Finding the biaxial strain in the (001) plane that gives C (diamond) its wanted volume per atom

This search asks at which biaxial strain in the (001) plane C (diamond) reaches a volume per atom of 5.437 Å³, within 0.010 Å³. LAMMPS with Tersoff supplies the values. The available runs use -2.25, -1.5, -0.75 and 0 %, and nothing lies in between.

We start at 0 % and obtain 5.667 Å³.
At this point the value is too high. The next run uses −1.5 %, because stretching a crystal usually gives it more volume, and it gives 5.514 Å³.
A linear estimate gives about −2.25 %. Since −2.25 % is the nearest available setting, we run it and get 5.439 Å³.
With this value inside the tolerance, no further run is needed.